This workflow searches for the biaxial strain in the (0001) plane that brings the minimum direct gap of K3Sb (P6_3/mmc) to 0.509 eV (tolerance 0.005 eV). Each run is a PBE calculation in Quantum ESPRESSO. These calculations start from structures that had already been relaxed with PBEsol. Calculations can be carried out only at -1, 0, +1 and +2 %, so any answer is restricted to these settings.

We start at +1 %, which gives 0.455 eV.

The result falls short of the target. To establish the direction, a further run is made at 0 %, returning 0.495 eV.

The step was not large enough. Going on to −1 % gives 0.512 eV.

This lies within the tolerance, so the search ends.

Between the runs made, the value of 0.509 eV itself would be reached at approximately −0.82 %.